In this search, the setting that changes is the strain along [001] under uniaxial stress, and the goal is a uniaxial stress of −1.37 GPa for Si (diamond), within 0.20 GPa. All runs use PBE in SIESTA 5.4.2. The calculations can only be carried out at a fixed set of settings, namely -1.6, -0.8, +0.8 and +1.6 %.

A first calculation at −1.6 % yields −1.89 GPa. The value so far is too low. Since more stretching needs more tensile stress, the next setting to try is −0.8 %, on the side this points to. It gives −0.93 GPa. The target of −1.37 GPa falls in the gap between two neighbouring settings, −1.6 % and −0.8 %. Both results stay outside the tolerance, so no setting qualifies. The best available is −0.8 %, giving −0.93 GPa, while a straight-line estimate between the two points to about −1.17 %.